This page tracks a search for the biaxial strain in the (001) plane that brings the volume per atom of HfTiN2 (Pmmn) to 10.49 Å³ within 0.02 Å³, with each run done in the unnamed plane-wave code at the PBE level. Runs are only possible at the following settings: -3, -2, -1 and 0 %.

Starting from −3 %, the result is 10.37 Å³. Our current value is too low. Physics points the way here: stretching a crystal usually gives it more volume. Following that, we moved to −1 % and obtained 10.64 Å³. A straight line through the last two runs reaches the target at about −2.1 %. The nearest available setting is −2 %, and it gives 10.50 Å³. This meets the tolerance, and the search is finished.